### Determination of the biaxial strain in the (001) plane that yields a prescribed strain normal to the plane in ZrHfTi2O8 (P-1)

A sequence of runs with PBE in VASP is carried out to identify the biaxial strain in the (001) plane at which the strain normal to the plane of ZrHfTi2O8 (P-1) equals -0.8 % within 0.1 %. The settings considered here are restricted to -2, -1, +1 and +2 %.

The search is begun at -1 %, where 0.8 % is found. It is known that a crystal that is stretched in a plane usually gets thinner across it. With the current value too high, the calculation was therefore repeated at +1 %, which yielded -0.7 %. The target is thus reached within the tolerance, and the search was completed after two runs.